Task: among 14 crystals of space group Pca2_1, find one whose formation energy is -1.583 eV/atom, within 0.100 eV/atom. Candidates are computed one after another. We use MACE-MPA-0 in MACE 0.3.16. From earlier calculations we have the following volumes per atom.

<table>
<tr><th>candidate</th><th>volume per atom (Å³)</th></tr>
<tr><td>ZrS2</td><td>20.175</td></tr>
<tr><td>LiSnNO</td><td>13.499</td></tr>
<tr><td>CdSnO3</td><td>12.875</td></tr>
<tr><td>PdPtSe4</td><td>20.149</td></tr>
<tr><td>LiSiNO</td><td>10.124</td></tr>
<tr><td>PdPtTe4</td><td>25.091</td></tr>
<tr><td>HfSe2</td><td>23.053</td></tr>
<tr><td>ZnAlNO</td><td>11.358</td></tr>
<tr><td>ZrO2</td><td>11.819</td></tr>
<tr><td>TiS2</td><td>17.175</td></tr>
<tr><td>HfS2</td><td>19.828</td></tr>
<tr><td>MgSnO3</td><td>11.303</td></tr>
<tr><td>HfO2</td><td>11.245</td></tr>
<tr><td>NiAsP</td><td>14.869</td></tr>
</table>

Earlier results for crystals of space group Pca2_1 show a pattern. Those with a larger volume per atom mostly have a higher formation energy. This guides the choice.

The search begins with ZrO2. It gives -3.506 eV/atom. The value falls short of the target. We pick a larger volume per atom. ZrS2 has 20.175 Å³ and yields -1.399 eV/atom. A straight line through the last two results puts the target at a volume per atom of about 19.445 Å³. Among those left, HfS2 comes nearest, at 19.828 Å³. It gives -1.402 eV/atom. The value is too high. We choose TiS2, whose volume per atom is smaller, at 17.175 Å³. It returns -1.096 eV/atom. TiS2 did not behave as expected. Its value moved away from the target. The volume per atom alone does not decide the result. We continue. Since the value was too high, the next candidate needed a smaller volume per atom. We took NiAsP (14.869 Å³), which gave -0.291 eV/atom. The value for NiAsP moved further from the target. The tendency with volume per atom does not hold here. The search proceeds. A crystal with a smaller volume per atom is required, as the last value is too high. CdSnO3, whose volume per atom is 12.875 Å³, yields -1.491 eV/atom. This crystal meets the target of -1.583 eV/atom. The search stops here.